Selecting from crystals that contain barium by minimum direct gap

Which of 13 crystals that contain barium has a minimum direct gap within 0.200 eV of 8.352 eV? Candidates are calculated one by one with HSE06@PBE in GPAW. All structures had previously been relaxed with PBEsol.

The following table gives the known mean atomic mass of each candidate.

| candidate | structure | mean atomic mass (u) |
|---|---|---|
| BaTeSe | Fmmm | 114.6 |
| BaNaF3 | cubic perovskite | 43.5 |
| BaSeS3 | P2_1/m | 62.5 |
| BaLiSb | P6_3/mmc | 88.7 |
| BaCdPF | P4/nmm | 74.9 |
| BaSrO2 | P4/mmm | 64.2 |
| BaSnF4 | R-3m | 55.3 |
| Ba2OsH6 | Fm-3m | 52.3 |
| Ba2NbBiO6 | Pmm2 | 67.3 |
| Ba2Al2HgO6 | R-3m | 56.8 |
| BaSr3HF7 | Amm2 | 44.5 |
| BaCl2 | Pnma | 69.4 |
| BaIF | P4/nmm | 94.4 |

The candidates are crystals that contain barium. For such crystals that contain barium, earlier results link a higher mean atomic mass with a smaller minimum direct gap in most cases. The choice relies on this link. The first calculation, for BaSeS3, yields a minimum direct gap of 1.817 eV. Since the value is below the target, a crystal with a lower mean atomic mass is chosen next. This is BaNaF3 (43.5 u), which gives 8.390 eV. With this result the target of 8.352 eV is met, and the search stops after two runs.